Screening crystals that contain titanium for a target elastic constant C33

The question was which of these 8 crystals that contain titanium has an elastic constant C33 of 193.03 GPa, give or take 4.00 GPa. I ran the candidates one by one with PET-OMat-S in UPET 0.3.1.

The table lists the volume per atom of every candidate. These values come from earlier calculations.

| candidate | volume per atom (Å³) |
|---|---|
| Ti2AlNi2Sb (R3m) | 16.54 |
| TiNbC2 (P6_3mc) | 12.88 |
| ZrTi4N5 (I4/m) | 10.19 |
| TiCoCuPd (P4mm) | 13.36 |
| Ti2TaSiC4 (P3m1) | 12.86 |
| Ti3NiRh2 (P-3m1) | 14.57 |
| Ti4Ta2CN (P-3m1) | 14.19 |
| Ti3Ga (P6_3/mmc) | 16.36 |

Among crystals that contain titanium, a larger volume per atom mostly goes with a lower elastic constant C33. That guides the choice here.

Ti3NiRh2 came first, with a result of 240.30 GPa.

That is too high, so I picked a crystal with a larger volume per atom: Ti3Ga, at 16.36 Å³. It gave 192.11 GPa.

That matches 193.03 GPa within the tolerance. This is the one. It took two runs.